## Adjusting the thickness of a film with (110) faces to reach a target electron affinity in CdO (zinc blende)

Our goal is an electron affinity of 4.815 eV for CdO (zinc blende), within 0.010 eV, and the setting we can change is the thickness of a film with (110) faces. We find it by running PBEsol calculations in VASP. To answer this, we work with a short list of settings: 3.6, 5.4, 7.2 and 9 Å. No other settings can be used for the runs.

As a starting point we choose 5.4 Å, and the calculation gives 4.844 eV. The value is above the target. With only one result, we do not yet know which direction lowers it, so we try 9 Å next and get 5.247 eV.

The value got worse, which means we went in the wrong direction. We next run at 3.6 Å, on the opposite side, and get 4.810 eV. We have reached 4.815 eV within the tolerance, and the search ends here.